Screening crystals that contain ruthenium by maximum atomic spin moment

We search 10 crystals that contain ruthenium for one with a maximum atomic spin moment of 2.904 μB, within 0.100 μB. Each candidate is calculated in turn with revPBE in SIESTA. We took the structures as relaxed with PBE and did not relax them again.

Here are the densities of states near the Fermi level of the candidates, from calculations done before.

| candidate | structure | DOS within 0.2 eV of the Fermi level (states/eV per atom) |
|---|---|---|
| TiRuO4 | Cmmm | 0.6 |
| Co2Ru4WMo | P-6m2 | 1.1 |
| Sr2HfRuO6 | I4/m | 0.3 |
| BaSrRu2O6 | Amm2 | 0.6 |
| Fe5Pt2Ru | Cmmm | 1.3 |
| K2RuBr3Cl3 | R3m | 0.6 |
| Sr2TiRuO6 | I4/m | 0.3 |
| Ni3Ru3P4 | Pmm2 | 0.6 |
| Sr2RuO4 | I4/mmm | 0.5 |
| AlFeNiRu | F-43m | 0.8 |

Earlier results for crystals that contain ruthenium show that those with a higher density of states near the Fermi level mostly have a larger maximum atomic spin moment. This guides the choice of candidates.

1. We start with Co2Ru4WMo, which gives 1.398 μB.
2. That falls short. A crystal with a higher density of states near the Fermi level is next, namely Fe5Pt2Ru at 1.3 states/eV per atom, giving 2.828 μB.

This is the crystal we were after, which ends the search after two runs.